To find a net spin moment per atom of 0.493 μB within 0.020 μB among 9 crystals that contain ruthenium, the candidates are calculated one by one with PBEsol in SIESTA 5.4.2. The density of states near the Fermi level of the candidates, as obtained in earlier calculations, is summarised in the following table.

```
candidate           DOS within 0.2 eV of the Fermi level (states/eV per atom)
Ba2NbRuO6 (P4/mmm)                                                      0.324
Co2RhRu (Cmmm)                                                          1.371
Co3Ni2Ru3 (Pmm2)                                                        1.351
AlRuN2 (P-4m2)                                                          0.637
Co7Ru (Im-3m)                                                           1.486
CrRu2Si (Heusler)                                                       0.391
Co2RhRu2 (R3m)                                                          1.355
CoRu (Pmm2)                                                             1.303
AlNi2Ru (Heusler)                                                       1.414
```

The choice of candidates is guided by earlier results for crystals that contain ruthenium, in which a higher density of states near the Fermi level mostly coincides with a larger net spin moment per atom. The search starts with Co3Ni2Ru3, whose net spin moment per atom comes out as 0.103 μB. To raise the value, the next candidate is Co7Ru, with a higher density of states near the Fermi level of 1.486 states/eV per atom. Its result is 1.695 μB. From a linear estimate, the target corresponds to a density of states near the Fermi level of about 1.384 states/eV per atom. The search continues with Co2RhRu, whose density of states near the Fermi level of 1.371 states/eV per atom is nearest, and obtains 0.507 μB. The result for Co2RhRu, 0.507 μB, lies within the tolerance, which ends the search after three runs.